Which of these 13 crystals that contain gold has an elastic constant C13 of 27.3 GPa, within 4.0 GPa? Each candidate is calculated in turn, with PET-MAD-S 1.6 in UPET 0.3.1.

Below is the formation energy for each candidate, taken from earlier calculations.

| candidate | structure | formation energy (eV/atom) |
|---|---|---|
| ZrCdAu6Se6 | R3 | -0.3347 |
| Ba2AuN | R3m | -0.6950 |
| CdAu4 | R-3m | -0.0382 |
| Au3PtIr2 | P4mm | 0.0913 |
| Cu3AuPd2Sn6 | R3 | -0.1768 |
| AuRu | WC type | 0.4971 |
| InAuPdSn | P3m1 | -0.3645 |
| InAuSb2 | P3m1 | 0.0309 |
| CuAuSn2 | R-3 | -0.0478 |
| GaAuTeSe | P3m1 | -0.2343 |
| Au4IN | I-4m2 | 0.5552 |
| In4Au3P7 | R3m | -0.0464 |
| MgAuAs | P6_3mc | -0.3930 |

For crystals that contain gold, a higher formation energy mostly goes with a higher elastic constant C13. We use this to pick the next candidate.

The first candidate is ZrCdAu6Se6. Its elastic constant C13 comes out at 18.7 GPa. Since the result is too low, the next candidate has a higher formation energy. This is Cu3AuPd2Sn6, with -0.1768 eV/atom. Its result: 59.1 GPa. The result is above the target. So the next pick is GaAuTeSe, with a lower formation energy of -0.2343 eV/atom. It gives 25.6 GPa. This is the crystal that was sought.